Consider 9 crystals that contain silver. Using PBE in GPAW, we calculate the elastic constant C12 candidate by candidate until one reaches 140 GPa within 3 GPa.

We start from what earlier calculations have already established, namely the formation energy of each candidate, given in the table that follows.

<table>
<tr><th>candidate</th><th>structure</th><th>formation energy (eV/atom)</th></tr>
<tr><td>AgPb</td><td>CsCl type</td><td>0.08</td></tr>
<tr><td>AgAu</td><td>R-3m</td><td>−0.05</td></tr>
<tr><td>Ag2SnAs2S6</td><td>P-3</td><td>−0.16</td></tr>
<tr><td>Co3Ag</td><td>Cu3Au type</td><td>0.35</td></tr>
<tr><td>ZnAg2SiSe4</td><td>I-4</td><td>−0.38</td></tr>
<tr><td>NaAgTe</td><td>P4/nmm</td><td>−0.55</td></tr>
<tr><td>BaAgBi</td><td>P6_3/mmc</td><td>−0.68</td></tr>
<tr><td>Ag4I3Cl</td><td>Pm-3m</td><td>−0.31</td></tr>
<tr><td>Li2AlAg</td><td>Heusler</td><td>−0.16</td></tr>
</table>

The search is guided by a trend seen in earlier results for crystals that contain silver. In these, the ones with a higher formation energy mostly have a higher elastic constant C12 as well. Beginning with Li2AlAg, we find 42 GPa. That falls short, so we pick a candidate with a higher formation energy, namely AgPb (0.08 eV/atom), which yields 52 GPa. We are below the target and therefore move to a higher formation energy. For Co3Ag, at 0.35 eV/atom, we find 138 GPa. The result meets the condition, so this is the crystal sought, found after three runs.